How the pressure is chosen to give C5F4 (P2_1/c) a wanted density

For C5F4 (P2_1/c), a density of 2.080 g/cm³ is wanted, with a tolerance of 0.010 g/cm³. The pressure is changed from run to run, and the density is calculated each time with r2SCAN+D3(BJ) in the unnamed plane-wave code. It should be kept in mind that runs are possible at 0, 0.5, 1 and 1.5 GPa and at no other settings.

First, the calculation is run at 0.5 GPa, giving 2.177 g/cm³. The result obtained so far is too high. This can be corrected by using the fact that pressure raises the density. On that basis 0 GPa is chosen, giving 2.084 g/cm³. The result is close enough to the target, 2.080 g/cm³, and no further runs are needed. In total, two runs were made.